The task is to identify, among 9 crystals of space group P4mm that contain molybdenum, a crystal whose density of states near the Fermi level equals 0.775 states/eV per atom within 0.020 states/eV per atom. Calculations are performed with r2SCAN in GPAW for one candidate at a time. The table below gives, for each candidate, the volume per atom obtained in earlier calculations.

```
candidate,volume per atom (Å³)
ZrHf2MoN4,11.443
TiNi3Ru3Mo,12.889
TaCo3Ru3Mo,12.984
Nb3Mo3C4,12.265
Hf2WMoN4,10.872
TaWMo2N2,12.153
TiCu2Mo,13.959
TiIr3Ru3Mo,14.251
Hf2TiMoN4,10.876
```

Since earlier results for crystals of space group P4mm that contain molybdenum show a higher density of states near the Fermi level mostly accompanying a larger volume per atom, this relation serves as a guide in the search.

For Hf2WMoN4, with which the search opens, the result is 0.536 states/eV per atom. Since the result lies below the target, we turn to a crystal with a larger volume per atom, namely TaWMo2N2 at 12.153 Å³. It gives 0.354 states/eV per atom. Contrary to the guiding rule, TaWMo2N2 moved the result away from the target, indicating that more than the volume per atom is involved. We continue with the remaining candidates. Since the result lies below the target, we turn to a crystal with a larger volume per atom, namely TiIr3Ru3Mo at 14.251 Å³. It gives 0.793 states/eV per atom. With this value inside the tolerance, the crystal sought has been found, and the search ends after three runs.